**W5Si6Ge4 (Cm): volume per atom controlled by biaxial strain in the (001) plane**

A series of PBEsol calculations with the unnamed code was used to identify the biaxial strain in the (001) plane at which the volume per atom of W5Si6Ge4 (Cm) comes to 13.51 Å³, within 0.04 Å³. Calculations are available only at the following settings: -2, -1, 0, +1 and +2 %.

The search started at +2 % with a result of 14.42 Å³. It is known that stretching a crystal usually gives it more volume. As the value so far was too high, the search moved to 0 %, where the result was 13.97 Å³.

From a linear estimate based on the last two runs, the target should be reached near -2.0 %. The run at -2 %, the nearest available setting, gives 13.53 Å³. This agrees with the target of 13.51 Å³ within the tolerance, and the search ends after three runs.